The task is to find the share of Se replaced by Te at which the mean nearest-neighbour distance of LiAlSe2 (I-42d) reaches 2.4566 Å, within 0.0100 Å. Calculations with PET-OMAD-S in UPET answer it. Settings are fixed in advance. They are 0, 25, 75 and 100 %, and runs are possible at these only.

A first calculation at 75 % gives 2.5233 Å. The result lies above the target. A second setting is needed to see the trend. At 0 %, the value is 2.4301 Å. A linear estimate from the last two runs points to about 21 %. The closest setting that can be used is 25 %. The result there is 2.4583 Å. This is within the tolerance. The search ends.

The following table gathers every run from the text. Each appears in the order it was made.

| share replaced (%) | mean nearest-neighbour distance (Å) |
|---|---|
| 75 | 2.5233 |
| 0 | 2.4301 |
| 25 | 2.4583 |